This memo tracks a search on GaIn3Se3S (P3m1). The biaxial strain in the (0001) plane is varied until the volume per atom is 26.29 Å³ within 0.09 Å³. All runs use PET-OMat-S+D3(BJ) in UPET. Results can be obtained only for -4.5, -3, -1.5 and 0 %.

First run, at 0 %: 27.44 Å³. Current result: too high. From physics, stretching a crystal usually gives it more volume. So the search moves to -3 %. Result: 26.27 Å³. This falls within the tolerance, and the search is done.